Reaching a chosen minimum direct gap in KLi3GeO4 (P-1) by adjusting biaxial strain in the (001) plane

At which biaxial strain in the (001) plane does the minimum direct gap of KLi3GeO4 (P-1) reach 6.290 eV, within 0.005 eV? To answer this, calculations with PBE0@PBE in GPAW 26.7.0 are run at several settings. The structures used here were not relaxed with the same method but had been relaxed beforehand with PBEsol. In answering it, we can draw only on calculations at -1.5, -1, -0.5 and 0 %, the settings at which runs are possible.

Starting at 0 %, we obtain 6.198 eV. An extreme setting was used for the first run, and the value it produced is too low. This leaves settings on one side only, and the natural next step is -0.5 %. That run gives 6.230 eV. From the last two points, a straight line hits the target at about -1.44 %. Running at -1.5 %, as close as the settings allow, yields 6.292 eV. This meets the target: at -1.5 % the result is 6.292 eV, reached after three runs in all.